This search targets a strain normal to the plane of 1.1 %, within 0.1 %, for YSc4N5 (I4/m). The variable is the biaxial strain in the (110) plane, and PBEsol calculations in the unnamed code supply each value. We restrict the runs to -2, -1, +1 and +2 %, and no intermediate settings are computed.

We begin at +1 % and obtain −0.5 %. The value so far is too low. Since a crystal that is stretched in a plane usually gets thinner across it, the search moves to −2 %, which gives 1.1 %. This meets the target of 1.1 % within the tolerance, so no further runs are needed.